Ge (diamond): setting the strain normal to the plane by changing the biaxial strain in the (111) plane

The target is a strain normal to the plane of 0.464 % for Ge (diamond), with a tolerance of 0.080 %. The biaxial strain in the (111) plane is varied, and each setting is calculated with PBE in GPAW. Only the values -2, -1, +1 and +2 % can be sampled in the calculations.

The first run, at -2 %, gives 0.846 %.

The last value was too high. It is known that a crystal that is stretched in a plane usually gets thinner across it. This points to -1 % as the next setting. The run gave 0.448 %. This result lies close enough to the target of 0.464 %. The search stops after two runs.